Calculations with HSE06@PBE in GPAW are run on 13 films that contain beryllium, one after the other, until one has an electron affinity of 1.36 eV within 0.10 eV. The geometries used here come from a prior PBEsol relaxation. The following table gives the band gap of every candidate. The values come from earlier calculations.

\begin{tabular}{lrrr}
\hline
candidate & crystal structure & film & band gap (eV) \\
\hline
ZnBeTeS(010) & Cm & 7.7 Å & 3.2 \\
BeSnP2(110) & I-42d & 3.8 Å & 1.7 \\
ZnBe2CdTe3Se(010) & Cm & 10.3 Å & 2.7 \\
Mg2BeSi3N6(110) & – & 10 Å, Be at the surface & 4.2 \\
Be2CdHgS4(11-20) & P3m1 & 9.3 Å & 2.6 \\
Be3Te2O(110) & – & 12 Å, O at the surface & 1.4 \\
ZnBeO2(110) & I-42d & 6.0 Å & 4.5 \\
BeO(11-20) & wurtzite & 4.0 Å & 6.9 \\
LiBeBO3(010) & P-1 & 4.0 Å & 6.0 \\
Be3Te2Se(110) & – & 12 Å, Se at the surface & 2.4 \\
K2Be2AsP(11-20) & P-6m2 & 3.8 Å & 2.2 \\
BeTe(110) & zinc blende & 5.9 Å & 1.8 \\
BeSe(110) & zinc blende & 10.9 Å & 3.2 \\
\hline
\end{tabular}

Earlier data on films that contain beryllium show a trend. A larger band gap mostly comes with a smaller electron affinity. First candidate: ZnBe2CdTe3Se(010). Result: 3.20 eV. The result exceeds the target. We move to BeO(11-20), with a larger band gap of 6.9 eV, and get 1.38 eV. This meets the target of 1.36 eV. The search ends here.